Calculations with PBE in Quantum ESPRESSO were used to find, among 15 crystals that contain bismuth, one whose band gap is 2.1 eV, within 0.1 eV. One candidate was calculated at a time. Known values of the mean atomic mass for all candidates are listed below.

| candidate | structure | mean atomic mass (u) |
|---|---|---|
| Ag3BiSe3 | R3c | 110 |
| PdPtBiSb | P3m1 | 158 |
| RbAgBi2O4 | C2 | 84 |
| InTlBi2F8 | Cm | 74 |
| SnBi | rock salt | 164 |
| Bi2SeC | Cm | 127 |
| Al2In3BiAs4 | R3m | 91 |
| Ba2TaBiSe6 | Fm-3m | 114 |
| BiO2 | fluorite | 80 |
| KBiP2Se6 | P2_1 | 78 |
| PdBi2 | C2/m | 175 |
| Bi2AsPO8 | C2 | 54 |
| Zr4Co4BiSb3 | P-43m | 98 |
| Bi4TeSeO4 | C2/m | 111 |
| Ba2TaBiO6 | R-3 | 76 |

Among crystals that contain bismuth, earlier results indicate that the band gap is mostly smaller where the mean atomic mass is higher. This served as a guide in the search.

The first calculation was done for PdPtBiSb and gave a band gap of 0.0 eV. Too low a result was obtained, and the next candidate, Zr4Co4BiSb3, was picked for its lower mean atomic mass of 98 u. Its result is 1.0 eV. To bring the result up, InTlBi2F8 was taken next, as its mean atomic mass of 74 u is lower. It gave 3.3 eV. By a linear estimate through the last two results, the target lies at a mean atomic mass of about 87 u. Among the remaining candidates, RbAgBi2O4 is closest, at 84 u, and gave 2.1 eV. The tolerance is met, so this is the crystal that was being looked for.